## Determination of the biaxial strain in the (001) plane at which ScInN2 (C2/m) attains a target density

The biaxial strain in the (001) plane at which the density of ScInN2 (C2/m) reaches 6.27 g/cm³, within 0.01 g/cm³, was sought by calculations at the MACE-MPA-0 level with MACE 0.3.16. The accessible settings are restricted to 0, +0.75, +1.5 and +2.25 %, and no runs are possible at any other value.

A first calculation was made at 0 %, yielding 6.40 g/cm³.

A value that is too high has been obtained up to this point. Since stretching a crystal usually lowers its density, the setting +1.5 % is selected next, and the result is 6.26 g/cm³. The target of 6.27 g/cm³ is thus met within the tolerance, and the search is ended after two runs.